# Setting thickness of a film with (001) faces so that LiGe (I4_1/amd) has the wanted mean nearest-neighbour distance

We look for the thickness of a film with (001) faces that brings the mean nearest-neighbour distance of LiGe (I4_1/amd) to 2.7293 Å, within 0.0020 Å, calculating each setting with PBEsol in VASP 6.6.1. We can only run the calculations at 5.7, 11.4, 17.1 and 22.9 Å.

First setting: 22.9 Å. Result: 2.6813 Å.

The value from the first run, made at the extreme setting, is too low. With only one direction left, we take 11.4 Å next. The result is 2.6857 Å.

We keep going in the same direction, to 5.7 Å, since the last step did not go far enough. The result is 2.7285 Å.

That result is close enough to the target of 2.7293 Å, and we stop after three runs.